Search among crystals of space group P-3m1 for a specified basal-plane product of resistivity and mean free path

To find which of 11 crystals of space group P-3m1 has a basal-plane product of resistivity and mean free path of 14.56 ×10⁻¹⁶ Ω m² within 0.40 ×10⁻¹⁶ Ω m², calculations with PBE in VASP 6.6.1 were carried out candidate by candidate. The following table gives the volume per atom of the candidates, taken from earlier calculations.

| candidate | volume per atom (Å³) |
|---|---|
| Al3Co2Rh | 12.30 |
| CdAg | 19.78 |
| Hf2NbN3 | 11.38 |
| Sc3CuRu2 | 16.73 |
| Al3Rh2Ir | 13.59 |
| HfNbC2 | 12.62 |
| Al3Cu2 | 15.00 |
| ZrNb2CN2 | 11.40 |
| HfNb2CN2 | 11.30 |
| TiNb2CN2 | 10.58 |
| Al3Pt2 | 16.29 |

For crystals of space group P-3m1, earlier results indicate that the basal-plane product of resistivity and mean free path is mostly larger where the volume per atom is larger. This was taken into account when the candidates were chosen.

The search was begun with Hf2NbN3, for which 6.31 ×10⁻¹⁶ Ω m² was obtained. A crystal with a larger volume per atom was needed after this low value, and Sc3CuRu2, at 16.73 Å³, was calculated, giving 18.13 ×10⁻¹⁶ Ω m². By a linear estimate from the two latest results, the target corresponds to a volume per atom of about 15.11 Å³. The closest remaining candidate, Al3Cu2 at 15.00 Å³, yielded 12.13 ×10⁻¹⁶ Ω m². According to a linear estimate, a volume per atom of about 15.70 Å³ is required. The nearest candidate left is Al3Pt2, at 16.29 Å³, which gave 14.39 ×10⁻¹⁶ Ω m². This crystal was therefore identified as the one sought, after four runs.